Exercise: at which biaxial strain in the (110) plane does the minimum direct gap of Al3GaIn2P6 (P-4m2) reach 1.530 eV, within 0.010 eV? Calculations with PBEsol in VASP 6.6.1 answer this. We may compute the crystal at -3, -2, -1 and 0 % and at no other setting.

We begin at −3 % and obtain 1.297 eV. Too low already at the end setting: this leaves only the settings on one side. Trying −1 % next gives 1.466 eV. Drawing a straight line through the last two points puts the target near −0.2 %. We run the nearest setting, 0 %, and get 1.535 eV. So the setting sought is 0 %, where the value is 1.535 eV. It took three runs to reach 1.530 eV.